Determination of the biaxial strain in the (11-20) plane at which Li2NbBiO6 (R-3) attains a prescribed band gap

The following question is considered: at which biaxial strain in the (11-20) plane is a band gap of 1.593 eV obtained for Li2NbBiO6 (R-3), within 0.007 eV? It is answered by calculations with PBE in VASP. The crystal structures had been relaxed beforehand with PBEsol. The settings open to calculation are restricted to -3, -2, -1 and 0 %.

A value of 1.478 eV results from the first run, at 0 %.

A value that is too low was obtained in the first run, which used the end point of the range of settings. The remaining settings all lie on one side of it, and -2 % is taken next. It gives 1.590 eV.

The tolerance is thereby met, and no further runs are needed.